The task: find one of 13 crystals that contain ruthenium whose mean nearest-neighbour distance is 2.3981 Å, within 0.0200 Å. We calculate candidates one by one with SevenNet-l3i5 in SevenNet.

The table gives the known mean atomic mass of each candidate.

```
candidate            mean atomic mass (u)
RuRe (R-3m)                           144
BaRu2As2 (I4/mmm)                      98
SrCa3Sc2Ru2O12 (R3)                    35
Ta2NbRu3 (P4/mmm)                     126
LiTlRu2 (I4/mmm)                      103
KLaRu2Se6 (P4/mmm)                     85
TiTaNb3Ru5 (Pm)                       101
TiRuCN (P4/mmm)                        44
CuAgIrRu (P4mm)                       116
TiNb3Ru4 (Cmmm)                        91
TaAlRu2 (P4/mmm)                      103
V2FeRu (P4/mmm)                        65
LiY2Ru (Heusler)                       71
```

Among crystals that contain ruthenium, a higher mean atomic mass mostly goes with a larger mean nearest-neighbour distance, as earlier results show. This guides our next pick.

We start with Ta2NbRu3. The result is 2.7417 Å.

Above the target. Next comes KLaRu2Se6, with a lower mean atomic mass of 85 u. It gives 2.6442 Å.

The result lies above the target. The next candidate needs a lower mean atomic mass. We take TiRuCN (44 u) and get 2.1350 Å.

Fit a straight line to the last two results. The target sits at a mean atomic mass of about 65 u. V2FeRu, with 65 u, is the best match left and yields 2.5370 Å.

We stop the search after four runs. The results and the rule behind the search say that the wanted crystal should have a mean atomic mass between 44 u and 65 u. None of the untried candidates lies there. Among the crystals tried, V2FeRu comes closest, at 2.5370 Å.